**Searching crystals that contain sulfur for a chosen band gap**

This search goes through 9 crystals that contain sulfur to find one with a band gap of 2.004 eV, within 0.020 eV. Candidates are calculated one by one with PBEsol0, using VASP 6.6.1. The structures used here are not relaxed with the same method. They were relaxed earlier with rev-vdW-DF2.

The table below lists the mean atomic mass of each candidate, which is already known.

| candidate | structure | mean atomic mass (u) |
|---|---|---|
| Bi2Sb6SeS11 | Pm | 79.01 |
| Ge2Sn2Se3S | Pm | 81.46 |
| P2TeSeS | C2/m | 60.12 |
| Sn2SbAsTe4S | C2/m | 108.51 |
| BiSb3Se5S | Pm | 100.12 |
| BiSb3Se2S4 | Pm | 86.04 |
| Bi2TeSeS | C2/m | 131.32 |
| BiSb3S6 | R3m | 76.66 |
| Sc2Ge2S5 | P-3m1 | 43.94 |

To decide which candidate to try, we use what is known about crystals that contain sulfur. Earlier results show that those with a higher mean atomic mass mostly have a smaller band gap. Candidate 1 is Ge2Sn2Se3S, with a calculated band gap of 1.590 eV. The result is below the target. The next choice is a crystal with a lower mean atomic mass: P2TeSeS, at 60.12 u. It gives 1.471 eV. Here the rule of thumb fails. The result for P2TeSeS moved away from the target, so the mean atomic mass is not the whole story. We keep searching. To raise the result, we choose a lower mean atomic mass. The candidate Sc2Ge2S5 (43.94 u) gives 1.997 eV. This matches the target of 2.004 eV within the tolerance, so this crystal is the one we are looking for.